Searching films with (11-20) faces that contain tellurium for a target electron affinity

We search 12 films with (11-20) faces that contain tellurium for one with an electron affinity of 4.212 eV, within 0.050 eV, and calculate each candidate in turn with HSE06 in VASP. All structures come from a prior relaxation with PBEsol.

The following table gives the band gap of the candidates, taken from earlier calculations.

| candidate | crystal structure | film | band gap (eV) |
|---|---|---|---|
| MnCdTe2(11-20) | P3m1 | 9.0 Å | 2.1 |
| Ag6TeO6(11-20) | R-3 | 5.1 Å | 1.0 |
| GeTe(11-20) | R3m | 10.4 Å | 0.8 |
| MgZnHgTe3(11-20) | P3m1 | 4.5 Å | 2.8 |
| SnPb4TeSe4(11-20) | R3m | 4.3 Å | 1.9 |
| LiInTe2(11-20) | P3m1 | 11.3 Å | 1.7 |
| MgHgTeSe(11-20) | R3m | 11.1 Å | 1.7 |
| Pb2TeS(11-20) | R-3m | 4.4 Å | 2.1 |
| Hg3Te2Se(11-20) | P3m1 | 9.1 Å | 1.2 |
| Zn2TeS(11-20) | P3m1 | 4.0 Å | 3.9 |
| Ge2TeS(11-20) | R3m | 8.0 Å | 1.2 |
| Mg2TeS(11-20) | P3m1 | 10.7 Å | 3.3 |

For films with (11-20) faces that contain tellurium, earlier results link a larger band gap to a smaller electron affinity in most cases, and we pick candidates accordingly.

1. We start with MgHgTeSe(11-20), which gives 4.107 eV.
2. Since the value is too low, we try Hg3Te2Se(11-20), which has a smaller band gap (1.2 eV). It gives 4.213 eV.

This crystal meets the target of 4.212 eV, so the search ends after two runs.